The band gap of GaIn3Se2S2 (P3m1) should come to 1.64 eV, within 0.04 eV. I searched for the biaxial strain in the (0001) plane that does this, using GLLB-SC in GPAW. The structures were relaxed with PBE+D3(BJ) before these calculations. The calculations can only be done at -4.5, -3, -1.5 and 0 %, so those are the values to pick from.

First I tried 0 %. The result was 1.29 eV. The value from the first run was too low, and that run already used an extreme setting. So the search can only go one way. −1.5 % comes next and gives 1.64 eV. This lies within the tolerance of the target. The search took two runs.